## Matching a desired mean nearest-neighbour distance among crystals that contain silicon

Among 10 crystals that contain silicon, the search looks for one whose mean nearest-neighbour distance comes to 2.42 Å, give or take 0.03 Å, calculating candidates one by one with PBE in the unnamed plane-wave code. The mean atomic mass of all candidates is already available and is shown below.

```
candidate      structure  mean atomic mass (u)
TiNbSiGe              Cm                  60.4
SiGe           rock salt                  50.4
Si7Sn               Pmm2                  39.4
TiPd6Si3Ge3         P3m1                  76.0
Ge2SiN4           P2_1/m                  32.8
Ni2Ru2Si2GeSn         Pm                  70.9
SiC                 Amm2                  20.0
Ni2SiGe           Pmc2_1                  54.5
Zn2SiGeN4             Pc                  35.9
Si2Pb               P3m1                  87.8
```

For crystals that contain silicon, previous calculations show that those with a higher mean atomic mass usually also have a larger mean nearest-neighbour distance, and the search makes use of this trend.

To start with, Si2Pb is calculated and gives 2.53 Å.

Being too high, the result points towards a lower mean atomic mass, so TiPd6Si3Ge3 is tried next. Its mean atomic mass is 76.0 u, and it yields 2.53 Å.

The value lies above the target. A lower mean atomic mass is needed, and Ni2Ru2Si2GeSn, with 70.9 u, gives 2.41 Å.

That falls inside the tolerance, so this is the crystal the search set out to find.